At which strain along [001] under uniaxial stress does the band gap of ZnCd3S4 (Cm) equal 2.29 eV, within 0.01 eV? The question is answered by HSE06@PBE calculations in GPAW 26.7.0. The crystal structures were relaxed beforehand with PBEsol, a different method from the one used for these values. The setting can take only the values 0, +1, +2 and +3 %, and no others are available for calculation.

A first calculation at +1 % gives a value of 2.27 eV. The value lies below the target. To establish the direction, a second run is made at 0 %, with the result 2.29 eV. This result lies within the tolerance, and the search ended.